Aim of this series: the biaxial strain in the (010) plane giving NiPtSi2 (Pmn2_1) a volume per atom of 14.064 Å³ within 0.030 Å³, found from runs with PBEsol in VASP 6.6.1. Settings available for the runs: 0, +1.5, +3 and +4.5 %. Nothing in between could be run.

A first calculation at 0 % gave 13.445 Å³.

The value so far was too low. Since stretching a crystal usually gives it more volume, the next run used +1.5 %, on the side this pointed to, and gave 13.647 Å³.

A linear estimate placed the target at about +4.6 %. The run was made at +4.5 % instead, as the nearest possible setting, and gave 14.068 Å³.

The result lay within the tolerance, so the search stopped there.